Task: find the biaxial strain in the (010) plane at which GaH3NF3 (Aem2) has a density of 3.276 g/cm³ (tolerance 0.005 g/cm³). Calculations are run with WC in SIESTA. Runs are possible only at the following settings: 0, +0.75, +1.5 and +2.25 %.

At 0 %, 3.333 g/cm³ is obtained.

Result so far: too high. It is known that stretching a crystal usually lowers its density. Accordingly, +0.75 % was run next and gave 3.304 g/cm³.

A straight line through the last two runs reaches the target at about +1.47 %. The nearest available setting, +1.5 %, gives 3.274 g/cm³.

The value is within the tolerance, and the search was stopped here, after three runs.